We search for the pressure that gives H2C9S2I2N2 (P-1) a minimum direct gap of 1.146 eV within 0.020 eV. The minimum direct gap is calculated with rVV10 in the unnamed plane-wave code. Only the settings 0, 2, 4 and 6 GPa are available for calculation.

At 0 GPa, the first run yields 1.379 eV.

At the starting setting, which lies at one end of the range, the value came out too high. All remaining candidates lie on one side of this setting. Of these, 4 GPa was run next. Its result is 1.141 eV.

The target is met within the tolerance. The search ends with this run.

An interpolation between the runs gives about 3.92 GPa for exactly 1.146 eV.